### Tuning the band gap of ZnGeN2 (Pna2_1) by thickness of a film with (100) faces

For ZnGeN2 (Pna2_1), the thickness of a film with (100) faces is varied until the band gap comes within 0.010 eV of 1.060 eV, with each setting calculated in Quantum ESPRESSO at the PBE level. No setting other than 5.5, 8.3, 11 and 13.8 Å can be used in a run.

The initial setting is 8.3 Å, for which the calculation gives 1.119 eV. This value is above the target. Since the direction of the required change cannot be inferred from a single run, a second run is made at 11 Å, which gives 1.060 eV. This result is accepted as within the tolerance, and the search is concluded.